### A prescribed volume per atom for MgZn5O6 (Cm) and the biaxial strain in the (001) plane required to reach it

Calculations with MACE-MPA-0, performed with MACE, are used to establish at which biaxial strain in the (001) plane the volume per atom of MgZn5O6 (Cm) comes to 12.469 Å³ within 0.010 Å³. The settings open to calculation are restricted to 0, +0.8, +1.6 and +2.4 %.

A value of 12.366 Å³ results from the first run, at 0 %.

Because the current result is too low and stretching a crystal usually gives it more volume, the search proceeds to +1.6 %. The value found there is 12.567 Å³.

A linear estimate from the last two runs places the target at about +0.82 %. The run is therefore made at +0.8 %, the nearest available setting, and yields 12.468 Å³.

With this result the target of 12.469 Å³ is reached within the tolerance, and the search is ended.